### Screening crystals of space group P3m1 for a target minimum direct gap

Which of 11 crystals of space group P3m1 has a minimum direct gap of 1.7 eV, within 0.1 eV? To answer this, the minimum direct gap of one candidate after another is calculated with WC in SIESTA 5.4.2. For each candidate, the mean nearest-neighbour distance has been computed before. The following table lists these values.

```
candidate    mean nearest-neighbour distance (Å)
GaAl3N4                                    1.908
GaAlN2                                     1.915
Al2Ga3InAs6                                2.489
Mg2ZnCdO4                                  2.002
MgZnCdTe3                                  2.734
ZnBe3Se4                                   2.251
Ga5InAs3P3                                 2.421
CuAsS2                                     2.320
ZnCdSeS                                    2.453
ScCuNF                                     1.950
LaYO3                                      2.313
```

Earlier results for crystals of space group P3m1 show that those with a larger mean nearest-neighbour distance mostly have a smaller minimum direct gap. This trend guides the choice of the next candidate.

We begin with Ga5InAs3P3, for which the calculation gives 0.2 eV.

The result lies below the target, so the next choice is Mg2ZnCdO4, with a smaller mean nearest-neighbour distance of 2.002 Å. This gives 0.9 eV.

As the result falls short of the target, we turn to a crystal with a smaller mean nearest-neighbour distance, namely GaAl3N4 (1.908 Å), which yields 3.3 eV.

Joining the last two results with a straight line points to a mean nearest-neighbour distance of about 1.971 Å. Among those still untried, ScCuNF (1.950 Å) is nearest, and its result is 1.4 eV.

The value is below the target. The next candidate therefore has a smaller mean nearest-neighbour distance: GaAlN2, at 1.915 Å, gives 2.8 eV.

The search for a crystal with a target of 1.7 eV stops here without a result. Judging from the computed values and the guiding rule, such a crystal would need a mean nearest-neighbour distance between 1.915 Å and 1.950 Å, and no candidate left to try lies in that interval. The nearest value came from ScCuNF, which reached 1.4 eV.